The question is at which biaxial strain in the (001) plane the strain normal to the plane of Cu2SeO (P-4m2) reaches -0.94 %, within 0.10 %. Calculations with PET-OMat-S in UPET answer it. Calculations are available only at -1.6, -0.8, +0.8 and +1.6 %, so the answer must be chosen from these settings.

The search begins at -0.8 % with a value of 0.67 %. Because a crystal that is stretched in a plane usually gets thinner across it, a value that is too high calls for a move to +1.6 %. That setting gives -1.26 %.

With the target bracketed by the runs at -0.8 % and +1.6 %, the next run at +0.8 % yields -0.65 %. The search ends without a match. Neighbouring settings +0.8 % and +1.6 % give results on either side of -0.94 %, neither within the tolerance. Of the two, +0.8 % comes closest with -0.65 %. Interpolating linearly between them gives about +1.18 % for the target.